This search seeks the biaxial strain in the (0001) plane at which the band gap of ZnSiN2 (P3m1) equals 0.53 eV within 0.01 eV, computed with PBEsol in FLEUR. Geometries come from an earlier relaxation with PBE. Calculations are available only at -1.2, 0, +1.2 and +2.4 %.

At 0 %, the result is 0.63 eV. Too high, but the trend is not yet known. A second run at +2.4 % yields 0.43 eV.

A straight line through the last two runs reaches the target at about +1.2 %. The nearest available setting, +1.2 %, gives 0.53 eV. This is within tolerance, and the search ends.